## Determination of the biaxial strain in the (10-10) plane at which CdS (P6_3mc) attains a target minimum direct gap

The question addressed was at which biaxial strain in the (10-10) plane the minimum direct gap of CdS (P6_3mc) attains 1.941 eV, within 0.006 eV. It was answered by HSE06@PBE calculations performed with GPAW. The calculations were based on structures relaxed in advance with PBEsol. Calculations can be performed only at the following settings: 0, +0.5, +1 and +1.5 %.

A first calculation was made at 0 %, yielding 2.051 eV. A value above the target was obtained in the first run, which used a setting at one end of the range. The search is therefore continued on the one remaining side, with +0.5 %. The result is 2.015 eV.

A straight line through the last two runs reaches the target at about +1.53 %. The nearest available setting, +1.5 %, was used next and gave 1.939 eV. This lies within the tolerance, and the search is ended.

All runs described above are listed in the table below in the order in which they were performed.

```
strain (%)  minimum direct gap (eV)
0                             2.051
0.5                           2.015
1.5                           1.939
```